## Finding a specified minimum optical phonon frequency among crystals of the Cu3Au type

Among 13 crystals of the Cu3Au type, we seek one whose minimum optical phonon frequency equals 75.43 cm⁻¹ within 7.00 cm⁻¹. The minimum optical phonon frequency is computed with PBEsol in VASP 6.6.1, for a single candidate per run. Previous calculations provide the volume per atom of all candidates, and we summarise them in the table that follows.

| candidate | volume per atom (Å³) |
|---|---|
| YNi3 | 13.7 |
| ZrAl3 | 16.9 |
| CaBi3 | 29.7 |
| Al3Au | 16.2 |
| TiAl3 | 15.4 |
| AlFe3 | 11.7 |
| BaHg3 | 29.2 |
| FePt3 | 14.3 |
| YAu3 | 19.5 |
| ZnAl3 | 15.8 |
| CaIn3 | 24.9 |
| HfAl3 | 16.7 |
| CdAg3 | 17.3 |

Among crystals of the Cu3Au type, a larger volume per atom mostly goes with a lower minimum optical phonon frequency, as earlier results show. We use this to choose which candidate to calculate.

We begin with TiAl3. Result: 262.19 cm⁻¹. The value exceeds the target. A candidate with a larger volume per atom is CaBi3 (29.7 Å³), and its result is 63.14 cm⁻¹. The last two results, on a straight line, point to a volume per atom of roughly 28.8 Å³. Among those left, BaHg3 is closest (29.2 Å³). Result: 15.81 cm⁻¹. BaHg3 does not follow the rule of thumb: its result lies further from the target. This shows that the volume per atom is not all that matters. The search continues. We are below the target and go to a smaller volume per atom: the calculation for CaIn3, with a volume per atom of 24.9 Å³, yields 77.46 cm⁻¹. This crystal is therefore the one we were looking for, and the search ends after four runs.